Search over 10 crystals of space group C2/m. Target bulk modulus: 37.7 GPa within 1.0 GPa. Each candidate is a separate PBE+D3(BJ) calculation in GPAW 26.7.0. The following table gives the formation energy of each candidate. All values come from earlier calculations.

```
candidate     formation energy (eV/atom)
InS                               -0.621
BiBr3                             -0.981
CaCdBr4                           -1.681
AlAgCl4                           -1.216
CaCdI4                            -1.412
CaCdCl4                           -1.870
NbBiBr8                           -0.972
ZrHfSn2Se4S4                      -0.910
PtSnS4                            -0.520
ZnCdCl4                           -1.195
```

Known trend for crystals of space group C2/m: formation energy and bulk modulus mostly rise together. The choice of candidates follows this. First: PtSnS4. Result: 42.6 GPa. The result is above the target. InS has a lower formation energy (-0.621 eV/atom) and is tried next. It gives 37.6 GPa. This is the crystal that was looked for. The search ends here.